**Finding the strain along [100] under uniaxial stress that gives ZnCd2SeS2 (Imm2) a wanted volume per atom**

The question is which strain along [100] under uniaxial stress gives ZnCd2SeS2 (Imm2) a volume per atom of 23.937 Å³, to within 0.010 Å³, and it is answered by PBEsol calculations in VASP 6.6.1. Calculations are available only at 0, +1, +2 and +3 %, so the answer has to be chosen from among these settings.

The first run, at 0 %, gives 23.894 Å³.

As the value we have is too low, we use the fact that stretching a crystal usually gives it more volume to decide where to go next. This points to +1 %, for which the calculation gives 23.967 Å³.

Since no further setting lies between 0 % and +1 %, and neither of their results is within the tolerance of the target, no setting satisfies the condition. The closest is +1 %, which gives 23.967 Å³. Linear interpolation between the two results suggests that 23.937 Å³ would be met at about +0.6 %.